Using MACE 0.3.16 with MACE-MPA-0, the density is calculated for one candidate at a time, to find which of 13 crystals of space group Fm-3m that contain fluorine has a value of 4.172 g/cm³, within 0.050 g/cm³. For every candidate, the mean atomic mass is already available, as shown below.

| candidate | mean atomic mass (u) |
|---|---|
| K2VTlF6 | 44.75 |
| K2NaFeF6 | 27.10 |
| K3CoF6 | 29.02 |
| K2TeBrF6 | 39.97 |
| KIn2MoF6 | 47.87 |
| Rb2KInF6 | 43.88 |
| RbIn2MoF6 | 52.50 |
| Cs2NaFeF6 | 45.86 |
| Cs2NaMoF6 | 49.87 |
| ZrMnF6 | 32.52 |
| Cs2ZnMoF6 | 54.11 |
| ZrCoF6 | 33.02 |
| Rb2NaFeF6 | 36.38 |

The choice of candidates was guided by a trend seen in earlier results for crystals of space group Fm-3m that contain fluorine: those with a higher mean atomic mass mostly have a higher density.

The search starts with Rb2KInF6, which gives 3.619 g/cm³. The result lies below the target, so RbIn2MoF6 is tried next, as its mean atomic mass is higher (52.50 u). It gives 4.161 g/cm³. Since this lies within the tolerance, this crystal is the one being searched for.